### Finding the strain along a shortest lattice vector under uniaxial stress that gives NaSbTeSe (single layer) a chosen film height

For NaSbTeSe (single layer), the question is which strain along a shortest lattice vector under uniaxial stress brings the film height to 9.736 Å within 0.004 Å. Calculations with SevenNet-l3i5 in SevenNet were used to find out. Only a fixed set of settings was available for the calculations, namely -2.4, -1.2, 0, +1.2 and +2.4 %, so the answer has to be one of these.

At −1.2 %, the first calculation gives 9.718 Å. This is too low. One result is not enough to tell which way to move, so a second run was done at 0 %, and it gives 9.697 Å. A linear estimate from the last two runs puts the target at roughly −2.2 %, so the next run was at −2.4 %, the closest setting available. It gives 9.737 Å. The result is within the tolerance of the target, so the search finished after three runs.